Which of the crystals of space group R3m has the wanted elastic constant C12

We search 14 crystals of space group R3m for one with an elastic constant C12 of 17 GPa. A deviation of up to 1 GPa is accepted. Each candidate is calculated in turn with rev-vdW-DF2 in CP2K 2026.2. Earlier calculations give the mean nearest-neighbour distance of each candidate. The table lists them.

\begin{tabular}{lr}
\hline
candidate & mean nearest-neighbour distance (Å) \\
\hline
Ge4SeS3 & 2.58 \\
Al5As3P2 & 2.42 \\
GeBiSbTe4 & 3.06 \\
ZnCd3Se3S & 2.50 \\
WSeS & 2.47 \\
InSe & 2.69 \\
Ge4Se3S & 2.61 \\
Sb2Te2S & 2.96 \\
ScGeBiTe4 & 2.98 \\
GeSe & 2.69 \\
ScGe2SbTe5 & 2.91 \\
GeSb2Se4 & 2.81 \\
Al2TeC & 2.15 \\
BiSbSe3 & 2.91 \\
\hline
\end{tabular}

We use a rule from earlier results for crystals of space group R3m. In these crystals, the elastic constant C12 mostly falls as the mean nearest-neighbour distance rises. So a larger mean nearest-neighbour distance points to a lower elastic constant C12. Ge4Se3S is the first candidate. It gives an elastic constant C12 of 26 GPa. The value is too high. We therefore choose a crystal with a larger mean nearest-neighbour distance. That crystal is GeSb2Se4, with 2.81 Å. It gives 25 GPa. The result is too high. The search moves to a larger mean nearest-neighbour distance. The next candidate is ScGeBiTe4, at 2.98 Å. It yields 19 GPa. The last two results define a straight line. That line reaches the target at a mean nearest-neighbour distance of about 3.04 Å. Of the candidates left, GeBiSbTe4 is nearest (3.06 Å). It yields 17 GPa. This value is close enough to 17 GPa. The search is complete after four runs.